The question is which biaxial strain in the (100) plane brings the mean nearest-neighbour distance of WMo2TeO12 (P4) to 1.8475 Å, within 0.0004 Å. Calculations with PBEsol in the unnamed code answer it. Runs are possible only at -2.25, -1.5, -0.75 and 0 %.

First setting: 0 %. Result: 1.8522 Å. So far the result is too high. Since stretching a crystal usually moves its atoms apart, the next setting is -1.5 %. It gave 1.8477 Å. This matches the target within the tolerance. The search ends here.